Tuning the minimum direct gap of ZrHf3O8 (P-4m2) by biaxial strain in the (110) plane

For ZrHf3O8 (P-4m2), the question is which biaxial strain in the (110) plane gives a minimum direct gap of 4.145 eV within 0.009 eV. Each run is an optB88-vdW calculation in SIESTA. The entries for this crystal cover -3, -2, -1 and 0 % and no other settings.

The search begins at 0 % with a result of 4.217 eV. A value above the target at the end of the range leaves only one direction open. The run with -2 % comes next and gives 4.140 eV. The result lies within the tolerance, and the search stops here.